### Finding a wanted volume per atom among crystals of space group Cmmm

Find one of 10 crystals of space group Cmmm whose volume per atom is 11.30 Å³, within 0.50 Å³. You compute the candidates one after another using PBEsol in the unnamed code.

The table below lists the mean atomic mass of every candidate, which is already known.

<table>
<tr><th>candidate</th><th>mean atomic mass (u)</th></tr>
<tr><td>ZrTiNb2B8</td><td>34.3</td></tr>
<tr><td>NbAl6Mo</td><td>43.8</td></tr>
<tr><td>LiNb2O5</td><td>34.1</td></tr>
<tr><td>HfTi3N4</td><td>47.3</td></tr>
<tr><td>TeSe3</td><td>91.1</td></tr>
<tr><td>Hf2VWO8</td><td>60.0</td></tr>
<tr><td>Al3Ni5</td><td>46.8</td></tr>
<tr><td>TiW3</td><td>149.8</td></tr>
<tr><td>Al2In2SbAs2P</td><td>73.3</td></tr>
<tr><td>KTaO3</td><td>53.6</td></tr>
</table>

We pick candidates with a simple rule that holds for crystals of space group Cmmm: a higher mean atomic mass usually comes with a larger volume per atom.

1. You start with HfTi3N4, which gives 9.87 Å³.
2. To raise the value, you take Hf2VWO8, with a higher mean atomic mass (60.0 u), and obtain 11.70 Å³.

That matches the target of 11.30 Å³, and the search ends after two runs.